In this example we ask at which strain along [1-100] under uniaxial stress the transverse strain of Hf6CN5 (P-3m1) reaches 0.14 %, within 0.03 %. We answer the question with calculations using PET-OMat-S in UPET 0.3.1. The available settings are limited to -1, -0.5, +0.5 and +1 %, and the answer must be sought among these.

We begin at +0.5 % and obtain −0.14 %. The current value is too low. From physics we expect the following: a crystal that is stretched in one direction usually shrinks across it. Following this, we continue with −1 % and obtain 0.28 %. The last two runs define a straight line, which crosses the target at approximately −0.50 %. At the nearest available setting, −0.5 %, we obtain 0.14 %. The result meets the target of 0.14 % within the tolerance, and no further runs are needed.